The aim is to find the strain along [110] under uniaxial stress at which V3Co (Pm-3n) attains a volume per atom of 12.29 Å³ (tolerance 0.01 Å³). Calculations with r2SCAN in the unnamed code are used to answer this. The admissible settings are limited to 0, +1, +2 and +3 %.

At +1 %, the initial calculation yields 12.34 Å³.
At this stage the result is too high. It is known that stretching a crystal usually gives it more volume. The search therefore moves to 0 %, where the value is 12.29 Å³.
The target is thereby reached within the tolerance, which ends the search after a total of two runs.